The task is to find, among 14 crystals that contain cadmium, a crystal with a Debye temperature of 371.90 K, to within 10.00 K. Each candidate is calculated separately with MACE-MPA-0+D3(BJ) in MACE 0.3.16. Below, the candidates are listed with their known mean atomic mass.

```
candidate	structure	mean atomic mass (u)
Mg4ZnCdO6	Cm	30.9
Zn2Be3Cd2Te7	R3m	91.1
Mg2Cd6TeSe4S3	Cm	78.9
ZnCd2Te2S	P3m1	96.2
Mg2ZnCd2S5	Imm2	49.9
Zn3CdO4	R3m	46.6
Sc2CdSnO6	P-3m1	41.7
ZnCdGeO4	Pmma	44.9
Mg2Zn3CdO6	Cm	37.8
MgZnCdO3	Cmc2_1	41.7
ZnCdSnO4	Pmma	51.5
Zn2Al2CdO6	R3m	35.7
ZnCdBi4O12	Pm	67.0
Zn2Cd2TeSe2S	P3m1	84.1
```

Earlier results for crystals that contain cadmium show that those with a higher mean atomic mass mostly have a lower Debye temperature. This guides the choice of the next candidate.

The search begins with Mg2ZnCd2S5, which gives 263.84 K.

The value is too low. Mg4ZnCdO6, with a lower mean atomic mass of 30.9 u, comes next and gives 437.63 K.

The last two results, joined by a straight line, point to a mean atomic mass near 38.1 u. Running Mg2Zn3CdO6, whose mean atomic mass of 37.8 u is the nearest among those left, gives 378.61 K.

This crystal is the one that was looked for, and the search ends.